Finding the share of N replaced by O that gives VWN2 (P-6m2) a chosen lattice parameter a

Calculations with PET-MAD-S 1.6 in UPET are used to find at which share of N replaced by O the lattice parameter a of VWN2 (P-6m2) equals 2.809 Å, within 0.002 Å. Calculations are available only at 0, 5.56, 12.5 and 25 %.

The search begins at 25 %, which gives 2.784 Å. The search began at the end of the range of settings, where the result came out too low. This leaves settings on one side only. With 12.5 % the calculation gives 2.808 Å. That is close enough to the target of 2.809 Å, and the search stops here.